Finding the biaxial strain in the (0001) plane that gives Mo2Te3Se (P3m1) a chosen in-plane stress

We want the in-plane stress of Mo2Te3Se (P3m1) to come to 1.418 GPa, give or take 0.200 GPa, by changing the biaxial strain in the (0001) plane. Each run is a calculation with CHGNet 0.3.0+D3(BJ) in the chgnet package. Only the following settings are available for runs: -1.5, -0.75, +0.75 and +1.5 %.

We begin at -0.75 % and obtain -1.190 GPa. Here more stretching needs more tensile stress. With the value so far too low, that places the next run at +0.75 %, and the result there is 1.284 GPa. Since this is within the tolerance, the search is finished after two runs.